### A target minimum direct gap among crystals that contain aluminium

Which of 9 crystals that contain aluminium has a minimum direct gap of 0.643 eV, within 0.100 eV? We calculate the minimum direct gap one candidate at a time with LDA (VWN) in FLEUR. The geometries were taken from an earlier relaxation with r2SCAN. Here are the candidates with their known mean atomic masses:

```
candidate	structure	mean atomic mass (u)
AlIn2N3	I-4m2	49.8
Y2AlIn3N6	Amm2	52.8
CaHfAl2O6	P4/mmm	36.9
BaZrAl2O6	P4/mmm	37.9
AlCuS2	P6_3/mmc	38.7
Al3GaO6	R-3	24.7
AlInCdTe4	I-4	109.2
LaScAl2O6	Imm2	33.4
Al2InAs3	P3m1	65.6
```

Earlier results for crystals that contain aluminium show that those with a higher mean atomic mass mostly have a smaller minimum direct gap. We use this to guide the choice. For BaZrAl2O6, the first crystal calculated, the minimum direct gap is 2.087 eV. The value is above the target. A higher mean atomic mass is therefore sought, and Al2InAs3 (65.6 u) is calculated next, giving 0.638 eV. This is the crystal we were looking for, so the search ends here.